Search over 13 crystals that contain selenium for a band gap of 0.572 eV within 0.080 eV. Method: RPBE in ABINIT, one candidate per run. Each structure was first relaxed with PBEsol.

The table gives the known mean atomic mass for every candidate.

```json
[
  {"candidate": "Zn2SeS (P-4m2)", "mean atomic mass (u)": 60},
  {"candidate": "Zn2SeS (P6_3mc)", "mean atomic mass (u)": 60},
  {"candidate": "CdAg2SiSe4 (I-4)", "mean atomic mass (u)": 84},
  {"candidate": "ZrHf2TiSe8 (I-42m)", "mean atomic mass (u)": 94},
  {"candidate": "Li3TaTe2Se2 (F-43m)", "mean atomic mass (u)": 77},
  {"candidate": "Li3TaTe2Se2 (Cmm2)", "mean atomic mass (u)": 77},
  {"candidate": "MgCd3TeSe3 (P3m1)", "mean atomic mass (u)": 91},
  {"candidate": "Hg2SeS (P6_3mc)", "mean atomic mass (u)": 128},
  {"candidate": "Ca4Te3Se (Pm-3m)", "mean atomic mass (u)": 78},
  {"candidate": "Zn2TeSe (R3m)", "mean atomic mass (u)": 84},
  {"candidate": "Ba4Te3Se (Pm-3m)", "mean atomic mass (u)": 126},
  {"candidate": "HfSe2 (fluorite)", "mean atomic mass (u)": 112},
  {"candidate": "Sr4Te3Se (Pm-3m)", "mean atomic mass (u)": 102}
]
```

The choice is guided by earlier results for crystals that contain selenium: a higher mean atomic mass mostly means a smaller band gap.

For Sr4Te3Se, tried first, the band gap comes out at 1.831 eV. Too high, hence Hg2SeS, with mean atomic mass 128 u, which is higher. It gives 0.000 eV. Linear estimate from the last two results: mean atomic mass about 120 u. Closest remaining: Ba4Te3Se at 126 u, result 1.649 eV. After three runs, the search ends without a match for 0.572 eV. By the results and the guiding rule, the mean atomic mass should fall between 126 u and 128 u. No untried candidate has a mean atomic mass there. The nearest result was that of Hg2SeS, at 0.000 eV.